Question: at which strain along [0001] under uniaxial stress does the uniaxial stress of GeSiC2 (P-6m2) reach -0.169 GPa, within 0.040 GPa? Calculations with PBEsol+D3(BJ)-ATM in the unnamed plane-wave code are used to answer it. Only the following settings can be checked: -1, -0.5, +0.5 and +1 %.

Run 1 was made at +1 % and gave 0.346 GPa.
The value so far is too high. Since more stretching needs more tensile stress, the next run moves to -0.5 %, which gives -0.194 GPa.
This lies within tolerance of the target of -0.169 GPa, and the search ends after two runs.
An exact value of -0.169 GPa would correspond to roughly -0.431 %, interpolated between runs.